Which of 10 crystals that contain gallium has a Young's modulus of 56.56 GPa, within 4.00 GPa? We calculate the Young's modulus one candidate at a time with PBEsol in VASP 6.6.1.

The candidates and their volumes per atom, known from earlier calculations, appear in the table.

| candidate | structure | volume per atom (Å³) |
|---|---|---|
| Al3GaIn2As3P3 | Cm | 23.176 |
| Sc2AlGaN4 | R3m | 10.040 |
| GaInSbP | R3m | 26.894 |
| SrGaSnH | P3m1 | 21.282 |
| GaBi | wurtzite | 31.639 |
| GaP | R-3m | 20.157 |
| YScAlGaN4 | Pm | 13.142 |
| ScGa2Cu3O6 | C2/m | 11.498 |
| Ga2CoIr | P4/mmm | 12.814 |
| Ga3InSbAs3 | Cm | 25.496 |

The search relies on earlier results for crystals that contain gallium, in which a larger volume per atom mostly comes with a lower Young's modulus.

First we calculate Al3GaIn2As3P3 and obtain 97.58 GPa. We are above the target and move to a larger volume per atom: GaInSbP, at 26.894 Å³, yields 79.47 GPa. The linear estimate through the last two points is a volume per atom of 31.597 Å³. The nearest candidate still open is GaBi, with 31.639 Å³. The result is 55.23 GPa. The result identifies this crystal as the one sought, which completes the search.